We look for the pressure that brings the lattice parameter a of Sn (bcc) to 3.712 Å within 0.006 Å, using MACE-MPA-0 in MACE. The set of possible settings consists of 0, 1.5, 3 and 4.5 GPa and nothing in between.

The first run, at 0 GPa, gives 3.796 Å. We know that pressure usually shortens the lattice parameters. With the current value too high, this points to 3 GPa, which yields 3.730 Å. The linear estimate from the last two runs points to about 3.8 GPa. We run at 4.5 GPa, the closest available setting, and obtain 3.702 Å. Between the neighbouring settings 3 GPa and 4.5 GPa the result passes the target 3.712 Å, but neither run lands within the tolerance. Of the two, 4.5 GPa gives the closer value, 3.702 Å. Interpolating linearly, we place the target at roughly 4.0 GPa.